The aim is to find the share of Se replaced by S at which the lattice parameter a of AlAgSe2 (I-42d) reaches 5.6927 Å, within 0.0100 Å. This is determined by calculations with PBEsol in the unnamed code. Results may be obtained at 0, 25, 50, 75 and 100 %, but not at intermediate or other settings.

The first run, at 0 %, gives 5.9059 Å. At the limit of the range the value obtained was higher than required. The search therefore moves inward to 50 %, for which the calculation gives 5.7607 Å.

A straight line through the last two runs reaches the target at about 73 %. The nearest available setting, 75 %, gives 5.6961 Å. This result lies within the tolerance, and the search ended.